**Which of the crystals of space group C2/m has the desired density**

Among 14 crystals of space group C2/m, the task is to identify a crystal whose density equals 4.705 g/cm³ within 0.400 g/cm³. Each candidate in turn is calculated with PET-OMAD-S in UPET. The following table gives the mean atomic mass of each candidate, which is known beforehand.

| candidate | mean atomic mass (u) |
|---|---|
| Zr2Nb4C3 | 65.57 |
| Sc3In2N5 | 43.45 |
| Sc2Al3GaN6 | 27.05 |
| Hf4ZnAl6Ag | 87.43 |
| Sr3Nb4Pb3S16 | 68.04 |
| Na2LiY3S6 | 42.67 |
| Ca2Nb2O7 | 34.36 |
| Al7GaAs8 | 53.62 |
| CdSn5S6 | 74.86 |
| PdPt | 150.75 |
| TaPd5 | 118.84 |
| InSb | 118.29 |
| NbMo3N4 | 54.60 |
| CaAsP2 | 44.24 |

Earlier results suggest a useful rule for crystals of space group C2/m: where the mean atomic mass is higher, the density is mostly higher as well. The search followed this rule in choosing candidates. The first calculation is made for PdPt and gives 17.008 g/cm³. This is too high, so a crystal with a lower mean atomic mass is tried next: Ca2Nb2O7, whose mean atomic mass is 34.36 u. It gives 3.601 g/cm³. A linear estimate from the two most recent results places the target near a mean atomic mass of 43.94 u. Among the crystals left, CaAsP2, with 44.24 u, is closest and yields 3.622 g/cm³. As this is below the target, the next candidate is NbMo3N4, whose mean atomic mass of 54.60 u is higher. Its calculation yields 9.054 g/cm³. With the result too high, Al7GaAs8 is chosen next for its lower mean atomic mass of 53.62 u. It gives 4.904 g/cm³. Since this lies within the tolerance, the crystal in question is the one sought, and the search stops after five runs.